Among 12 crystals of three elements, one with a minimum direct gap of 2.36 eV is sought, within 0.08 eV. The minimum direct gap comes from PBE+D2 runs in Quantum ESPRESSO 7.5, one candidate after the other. The crystal structures were relaxed beforehand with PBE+D3(BJ).

The mean atomic mass of each candidate is already known:

<table>
<tr><th>candidate</th><th>structure</th><th>mean atomic mass (u)</th></tr>
<tr><td>SbSI</td><td>Pnma</td><td>93.57</td></tr>
<tr><td>SiAsCl</td><td>Ima2</td><td>46.15</td></tr>
<tr><td>Ga3InTe4</td><td>P3m1</td><td>104.30</td></tr>
<tr><td>ZnSnO2</td><td>P4mm</td><td>54.02</td></tr>
<tr><td>AlB3N4</td><td>Imm2</td><td>14.43</td></tr>
<tr><td>In4Se3S</td><td>P3m1</td><td>91.03</td></tr>
<tr><td>AlBN2</td><td>P-6m2</td><td>16.45</td></tr>
<tr><td>GaInS2</td><td>R3m</td><td>62.17</td></tr>
<tr><td>MgIn2Se4</td><td>spinel</td><td>81.40</td></tr>
<tr><td>GaInSe2</td><td>P3m1</td><td>85.62</td></tr>
<tr><td>Ga3InSe4</td><td>P3m1</td><td>79.98</td></tr>
<tr><td>In2SeS</td><td>P-3m1</td><td>85.17</td></tr>
</table>

Among crystals of three elements, a higher mean atomic mass has mostly gone with a smaller minimum direct gap in earlier results. The choice follows this trend.

The first candidate is Ga3InSe4, with a minimum direct gap of 0.54 eV.

That is too low, so the next candidate has a lower mean atomic mass: AlB3N4, at 14.43 u. It gives 2.77 eV.

The last two results, joined by a straight line, reach the target at a mean atomic mass of about 26.48 u. Of those left, AlBN2 (16.45 u) is closest. It gives 2.36 eV.

The result lies within the tolerance, so this is the crystal being sought.